Aim of this series: the biaxial strain in the (001) plane giving SiGe2SnO8 (Cmm2) a minimum direct gap of 1.49 eV within 0.02 eV, found from runs with PBE in VASP. Runs were possible only at -2, -1, 0, +1 and +2 %.

First run at 0 %: 1.40 eV. Since the value was too low and one run gave no direction, the next run was placed at -2 %. Result: 1.62 eV.

A straight line through the last two runs reached the target at about -0.8 %. The nearest available setting was -1 %, which gave 1.50 eV. The result lay within the tolerance, so the search stopped there.

The runs were as follows, in the order they were done.

```
strain (%)	minimum direct gap (eV)
0	1.40
-2	1.62
-1	1.50
```